### Finding a crystal with a given Debye temperature among crystals that contain tantalum

The task: find one of 10 crystals that contain tantalum whose Debye temperature is 271.80 K, within 10.00 K. We calculate candidates one by one with PBEsol in VASP.

The table gives the known mean atomic mass of each candidate.

```json
[
  {"candidate": "Cs2TaNbO6", "structure": "P4/mmm", "mean atomic mass (u)": 63.57},
  {"candidate": "TaBeSi", "structure": "P6_3/mmc", "mean atomic mass (u)": 72.68},
  {"candidate": "Ti2TaW3", "structure": "P3m1", "mean atomic mass (u)": 138.03},
  {"candidate": "TaNb3B4", "structure": "Pm-3m", "mean atomic mass (u)": 62.86},
  {"candidate": "ZrTaSi", "structure": "Ima2", "mean atomic mass (u)": 100.09},
  {"candidate": "TaNbMoP3", "structure": "R3", "mean atomic mass (u)": 77.12},
  {"candidate": "TaW3", "structure": "P4_2/mmc", "mean atomic mass (u)": 183.12},
  {"candidate": "Ta2SbAsO8", "structure": "P1", "mean atomic mass (u)": 57.21},
  {"candidate": "TaAu3Te2Se2", "structure": "Cmm2", "mean atomic mass (u)": 148.13},
  {"candidate": "TaW7", "structure": "P-4m2", "mean atomic mass (u)": 183.48}
]
```

For crystals that contain tantalum, earlier results link the two properties: when the mean atomic mass is higher, the Debye temperature is mostly lower. We choose candidates with this in mind.

Candidate one is ZrTaSi. The calculation gives 444.14 K.

Too high. TaAu3Te2Se2 has a higher mean atomic mass, 148.13 u. Its result is 155.94 K.

A straight line through the two latest results points to a mean atomic mass near 128.82 u. The remaining candidate closest to this is Ti2TaW3 (138.03 u). The calculation yields 312.99 K.

Compare the remaining candidates with the range from 138.03 u to 148.13 u. The results so far and the search rule put the wanted mean atomic mass inside this range. No untried candidate lies inside it. The search therefore ends without a result. Of the crystals computed, Ti2TaW3 gives the closest value, 312.99 K.